**Candidate search for a given formation energy among crystals that contain hafnium**

Which of 9 crystals that contain hafnium has a formation energy of -1.69 eV/atom, within 0.10 eV/atom? The formation energy is calculated with r2SCAN in GPAW for one candidate at a time. For each candidate, the volume per atom is already available from earlier calculations. Values are listed below.

| candidate | structure | volume per atom (Å³) |
|---|---|---|
| Zr2HfCN2 | P3m1 | 12.225 |
| ZrHf2TiSi4 | Pmm2 | 17.130 |
| HfO2 | Pca2_1 | 11.136 |
| ZrHfW2Mo2 | Imm2 | 18.243 |
| Hf3NiSi4 | Pm | 16.272 |
| La2HfTiO7 | Imma | 13.584 |
| Hf5SiN8 | F-43m | 12.398 |
| Hf2MoCN2 | P-3m1 | 11.399 |
| HfTa4C5 | Immm | 11.362 |

Earlier results for crystals that contain hafnium show that those with a larger volume per atom mostly have a higher formation energy. This guides the choice of candidates. The first candidate is HfO2, with a formation energy of -3.78 eV/atom. The value is too low. Hf3NiSi4, with a larger volume per atom of 16.272 Å³, comes next and gives -0.57 eV/atom. A candidate with a smaller volume per atom should bring the value down. The next one is Hf5SiN8, whose volume per atom is 12.398 Å³, and it gives -1.62 eV/atom. This crystal satisfies the search for -1.69 eV/atom. Total: three runs.